Which of the crystals that contain zirconium has the wanted band gap

Among 10 crystals that contain zirconium, which one reaches a band gap of 3.256 eV, to within 0.100 eV? Candidates are calculated one by one with LDA in Quantum ESPRESSO 7.5. These calculations start from structures relaxed earlier with HSE06. The following table gives the known mean atomic mass for every candidate.

<table>
<tr><th>candidate</th><th>mean atomic mass (u)</th></tr>
<tr><td>ZrAl2PbO6 (R32)</td><td>44.8</td></tr>
<tr><td>Zr3SnO8 (I-42m)</td><td>43.4</td></tr>
<tr><td>ZrSnS4 (P-4m2)</td><td>56.4</td></tr>
<tr><td>ZrSnO4 (I4_1/a)</td><td>45.7</td></tr>
<tr><td>Zr2HfSiC4 (P3m1)</td><td>54.6</td></tr>
<tr><td>BaZrAl2O6 (R32)</td><td>37.9</td></tr>
<tr><td>ZrSn3O8 (I-42m)</td><td>47.9</td></tr>
<tr><td>ZrGeO4 (I4_1/a)</td><td>38.0</td></tr>
<tr><td>ZrO2 (P4_2/nmc)</td><td>41.1</td></tr>
<tr><td>ScZrTaO6 (P4_2nm)</td><td>45.9</td></tr>
</table>

For crystals that contain zirconium, earlier results suggest that a higher mean atomic mass mostly goes with a smaller band gap, and the choice of candidates follows this.

Starting with ZrGeO4, the band gap is 3.936 eV. Since the value is too high, a higher mean atomic mass is needed. Zr3SnO8 has 43.4 u and gives 3.829 eV. Above target. The next choice is ScZrTaO6, with a higher mean atomic mass of 45.9 u, giving 3.259 eV. This is the crystal that was looked for, so the search ends here.